# Finding the biaxial strain in the (001) plane at which Fe4Ni (Fmmm) reaches a target in-plane stress

Which biaxial strain in the (001) plane gives Fe4Ni (Fmmm) an in-plane stress of 7.60 GPa, allowing 0.70 GPa? The answer comes from calculations with EAM, run in LAMMPS 22 Jul 2025. Runs can only be done at -2, -1, +1 and +2 %. Nothing in between is available.

The first run, at -1 %, gives -3.77 GPa.

So far the result is too low. It is known that more stretching needs more tensile stress. This points to +2 % as the next setting, and it gives 7.20 GPa. This lies within the tolerance, and the search ends.